Using PBE in CP2K, calculate the maximum zone-centre phonon frequency without LO shift of 9 crystals of two elements one by one until one comes to 305.8 cm⁻¹ within 20.0 cm⁻¹. Known mean atomic mass for all candidates:

| candidate | structure | mean atomic mass (u) |
|---|---|---|
| GeO2 | Pa-3 | 34.88 |
| HfSb | CsCl type | 150.12 |
| La2Sn | P6_3/mmc | 132.18 |
| GaN | wurtzite | 41.87 |
| Ta3Ag | Cu3Au type | 162.68 |
| PtRu5 | P-6m2 | 116.74 |
| Li2Pd | P6/mmm | 40.10 |
| TiMo3 | Pm-3n | 83.93 |
| NbAl | P4/mmm | 59.94 |

Past results for crystals of two elements: where the mean atomic mass is higher, the maximum zone-centre phonon frequency without LO shift is mostly lower. Choosing candidates on that basis. Run 1: TiMo3, with a maximum zone-centre phonon frequency without LO shift of 277.3 cm⁻¹. Going to a lower mean atomic mass because the value is too low: NbAl, mean atomic mass 59.94 u, result 300.7 cm⁻¹. Match found: this is the crystal that was looked for. Search closed.